## Shear modulus as a selection criterion for crystals that contain cobalt

From a set of 10 crystals that contain cobalt, a crystal with a shear modulus of 98.0 GPa, allowing a deviation of 3.0 GPa, is to be found. Each candidate is calculated individually in LAMMPS at the rigid-ion Morse level.

Values of volume per atom from earlier calculations are given for each candidate in the following table.

| candidate | volume per atom (Å³) |
|---|---|
| MgCo2O3 (P3m1) | 12.01 |
| Mg5CoO6 (P3m1) | 12.05 |
| Zn2CoO3 (Imm2) | 11.77 |
| MgCoO2 (P3m1) | 12.02 |
| MgCoO2 (Ama2) | 12.56 |
| Mg3CoO4 (Pm) | 12.04 |
| LiAlCo2O4 (C2/m) | 8.63 |
| Li2CoGeO4 (P2/m) | 8.95 |
| Co2Ni3O5 (R-3m) | 9.33 |
| Zr2CoNiO6 (R3) | 11.87 |

Among crystals that contain cobalt, earlier results show that the shear modulus is mostly lower where the volume per atom is larger. The candidates are chosen with this in mind.

The first candidate is MgCoO2 (Ama2), for which a shear modulus of 18.4 GPa is obtained. The last result falls short of the target. A candidate with a smaller volume per atom is therefore calculated: Li2CoGeO4 (8.95 Å³), which yields 69.0 GPa. A smaller volume per atom is sought in the next candidate because the last result lies below the target. This leads to LiAlCo2O4, with 8.63 Å³, which gives 97.8 GPa. The target is thereby met within the tolerance, and this crystal is taken as the one looked for.